We want the density of ScTaO4 (P-4m2) to come to 8.154 g/cm³, within 0.020 g/cm³, by changing the pressure. Calculations with PET-OMAD-S+D3(BJ) in UPET 0.3.1 show when it does. Only the settings 0, 2.5, 5, 7.5 and 10 GPa are available for runs.

At 0 GPa, the first result is 7.886 g/cm³. Because pressure raises the density, a value that is too low points to 2.5 GPa. That run gives 7.982 g/cm³.

From the last two runs, a linear estimate puts the target at about 7.0 GPa. At 7.5 GPa, the nearest available setting, the result is 8.160 g/cm³. That is close enough to the target of 8.154 g/cm³, and we are done after three runs.